Data on NbWMoSi6 (Fmm2): volume per atom versus biaxial strain in the (001) plane

Calculations with r2SCAN in VASP were used to determine at which biaxial strain in the (001) plane the volume per atom of NbWMoSi6 (Fmm2) comes to 13.5 Å³, within 0.1 Å³. Runs are available at -2.4, -1.2, 0, +1.2 and +2.4 % and at no other settings, which means the setting in question can only be one of these.

The first run, at 0 %, gives 13.8 Å³. It is known that stretching a crystal usually gives it more volume. With the current value too high, this pointed the search toward -2.4 %, and the run there gave 13.2 Å³. From a straight line through the last two runs, the target should be reached at about -1.2 %. The next run is therefore made at -1.2 %, the nearest setting available, and gives 13.5 Å³. The result is within the tolerance of the target, which concludes the search.

For reference, the runs discussed so far are listed below in chronological order.

```
strain (%)  volume per atom (Å³)
0                           13.8
-2.4                        13.2
-1.2                        13.5
```